## Finding the biaxial strain in the (111) plane that gives ZnCuRh4O8 (F-43m) a target mean nearest-neighbour distance

Question: at which biaxial strain in the (111) plane does the mean nearest-neighbour distance of ZnCuRh4O8 (F-43m) come to 2.0195 Å, within 0.0010 Å? I answer it with PBE calculations in CP2K 2026.2. I can only run the calculation at -3.6, -2.4, -1.2 and 0 %.

First run, at 0 %: 2.0455 Å. I need to correct a value that is too high. Given that stretching a crystal usually moves its atoms apart, the setting to try is −1.2 %. It yields 2.0369 Å. The last two points, joined by a straight line, put the target near −3.6 %. Closest available: −3.6 %. It gives 2.0189 Å. That is within the tolerance, so I stop here.